Question: at what strain along [010] under uniaxial stress does the band gap of Zr2Hf3S10 (C2/m) reach 0.731 eV, within 0.004 eV? I answered this with PBE calculations in CP2K. Structures were not relaxed at this level but taken from a PBE+D3(BJ) relaxation. The setting can only take the values -1, 0, +1 and +2 %.

First run, at 0 %: 0.784 eV.

Too high. With a single point the direction is unknown, so a second run at +1 %: 0.808 eV.

Reversing direction to -1 % gives 0.732 eV.

This meets the target within the tolerance. Total: three runs.

Below is the complete record of runs, in chronological order.

```
strain (%)  band gap (eV)
0                   0.784
1                   0.808
-1                  0.732
```